The question is at which pressure the lattice parameter a of SiO2 (P4_32_12) reaches 5.0083 Å, within 0.0200 Å. I answer it with PBEsol calculations in GPAW 26.7.0. Keep in mind that the setup allows 0, 2.5, 5, 7.5 and 10 GPa and nothing else.

My first run is at 10 GPa. It gives 4.5871 Å. So far the value comes out too low. I choose 7.5 GPa next because pressure usually shortens the lattice parameters, and it gives 4.6418 Å.

The last step goes the right way but not far enough, so I move on to 2.5 GPa. It gives 4.8199 Å. Going by a straight line through the last two points, the target lies at about -2.8 GPa. So I take 0 GPa, the nearest setting, which gives 5.0138 Å. The run at 0 GPa gives 5.0138 Å, close enough to 5.0083 Å. I need four runs to get there.

The table below lists all the runs I describe above, in the order I ran them.

| pressure (GPa) | a (Å) |
|---|---|
| 10 | 4.5871 |
| 7.5 | 4.6418 |
| 2.5 | 4.8199 |
| 0 | 5.0138 |